Sought: a crystal among 13 crystals of three elements whose minimum direct gap is 3.1 eV, within 0.2 eV. The minimum direct gap is obtained with r2SCAN in GPAW, for one candidate at a time. All calculations were performed on structures previously relaxed with PBEsol. For all candidates, the mean atomic mass is known beforehand. The values are listed below.

```
candidate         mean atomic mass (u)
Mg2BiCl (R3m)                    73.26
Ga5InP6 (R3)                     54.11
Cd3Te2S (I-4m2)                 104.08
ScGaN2 (P-3m1)                   35.67
MgHgSe2 (P6_3mc)                 95.71
LuYO3 (R3c)                      62.37
AlBN2 (C2)                       16.45
TiAu4S4 (I-42m)                 107.11
Cd4SeS3 (Pm)                     78.10
Si2GeO6 (C222)                   24.98
ScNbO4 (P-4m2)                   33.64
LaScO3 (P-6m2)                   46.37
Cs2HgI4 (P2_1)                  139.14
```

The choice was guided by earlier results for crystals of three elements, in which the minimum direct gap is mostly smaller where the mean atomic mass is higher.

1. For the first candidate, MgHgSe2, a value of 0.7 eV is found.
2. The last value lies below the target. Moving to a lower mean atomic mass, ScGaN2 (35.67 u) is calculated, and 1.4 eV is obtained.
3. Since the value is too low, a candidate with a lower mean atomic mass is chosen. AlBN2 (16.45 u) gives 3.2 eV.

The target 3.1 eV is thereby met, so this crystal was taken as the one looked for.